Among 9 crystals of space group P3m1, I looked for one with a volume per atom of 32.1 Å³ within 0.7 Å³, calculating the volume per atom with MACE-MPA-0+D3(BJ) in MACE 0.3.16 for one candidate at a time. The candidates and their known mean atomic masses are shown in the table below.

| candidate | mean atomic mass (u) |
|---|---|
| YInO3 | 50.34 |
| AlGaSbAs | 73.35 |
| La5LuO9 | 67.57 |
| SiGe2SnO8 | 35.00 |
| Cd2TeSe | 107.85 |
| In8P7N | 71.84 |
| BiPTe2 | 123.79 |
| Al6SbAs5 | 54.86 |
| AlIn2Sb3 | 103.65 |

Among crystals of space group P3m1, a higher mean atomic mass has in earlier calculations mostly gone together with a larger volume per atom, and I relied on this to choose the next candidate.

1. The first candidate was SiGe2SnO8, for which I obtained a volume per atom of 22.0 Å³.
2. This is too low, so I turned to a crystal with a higher mean atomic mass: AlGaSbAs, whose mean atomic mass is 73.35 u. It gave 25.5 Å³.
3. The result lies below the target, which calls for a higher mean atomic mass. I took AlIn2Sb3, at 103.65 u, and its calculation gave 32.7 Å³.

This matches the target of 32.1 Å³ within the tolerance, so the search ended here after three runs.